From a set of 12 crystals of space group R-3m that contain silicon, a crystal with a longitudinal speed of sound of 7.03 km/s, allowing a deviation of 0.30 km/s, is to be found. Each candidate is calculated individually in UPET 0.3.1 at the PET-OMat-S level. The mean nearest-neighbour distance of each candidate, known from earlier calculations, is listed below.

```
candidate  mean nearest-neighbour distance (Å)
LaCu2Si                                   2.59
TiNiSi4                                   2.38
CoRuSi4                                   2.33
CdFe6Si                                   2.40
GaFe6Si                                   2.41
InFe6Si                                   2.39
ZrSi5N8                                   1.85
AlFe6Si                                   2.41
ZnSiN2                                    2.00
SiC5N8                                    1.45
Ti2SiN                                    2.24
Ir4SiGe                                   2.45
```

Earlier results for crystals of space group R-3m that contain silicon show that those with a larger mean nearest-neighbour distance mostly have a lower longitudinal speed of sound. This is used to guide the choice of candidates.

The calculation of AlFe6Si is carried out first and gives 6.08 km/s. The last result falls short of the target. A candidate with a smaller mean nearest-neighbour distance is therefore calculated: Ti2SiN (2.24 Å), which yields 6.93 km/s. This crystal is therefore accepted as the one looked for, and the search is concluded.